Using r2SCAN+D3(BJ) in the unnamed code, we look for the share of Sb replaced by Bi at which the density of Sb2Te3 (R-3m) comes to 7.414 g/cm³, with a tolerance of 0.060 g/cm³. The calculations are possible at 0, 25, 50, 75 and 100 % and at no other setting.

The search starts at 0 %, where the result is 6.346 g/cm³. I start at one end of the range, and the result falls short. This leaves settings on one side only. With 25 %, the value becomes 6.669 g/cm³. A linear estimate from the last two points puts the target at about 83 %. The closest setting available is 75 %, and it yields 7.296 g/cm³. Since the last step brings us closer without reaching the target, we go on to 100 %, which gives 7.598 g/cm³. The search ends here without a setting that works. Between 75 % and 100 % the result crosses 7.414 g/cm³, but both values fall outside the tolerance. Of the two, 75 % comes closest with 7.296 g/cm³. A straight line between them hits the target at roughly 85 %.